Using the unnamed code with PBE, runs at several settings were made to find the pressure at which the volume per atom of BP (zinc blende) is 11.92 Å³, within 0.03 Å³. Only the settings -2, -1, 0, 1.8, 4.2, 9, 18, 30, 45 and 60 GPa were available for the runs.

Starting at 0 GPa, the calculation returns 11.76 Å³.

It is known that pressure lowers the volume per atom. As the current value was too low, this pointed towards −2 GPa, and that run returned 11.91 Å³. This is close enough to the target of 11.92 Å³, so the search ended after two runs.